The search looks for the strain along [0001] under uniaxial stress that brings the band gap of Sn4SeS7 (R3m) to 1.032 eV within 0.002 eV, using PBE calculations in GPAW. Only the settings -2, -1, 0, +1 and +2 % are available for runs.

Starting at 0 %, the result is 0.974 eV.

The value is too low. With only one run the direction is unknown, so the next run probes -1 % and gives 0.926 eV.

The linear estimate from the last two runs is about +1.2 %. The next run uses the nearest available setting, +1 %, and gives 1.025 eV.

The direction was right but the step too short. Going further, to +2 %, gives 1.031 eV.

This meets the target 1.032 eV within the tolerance. The search ends here, after four runs.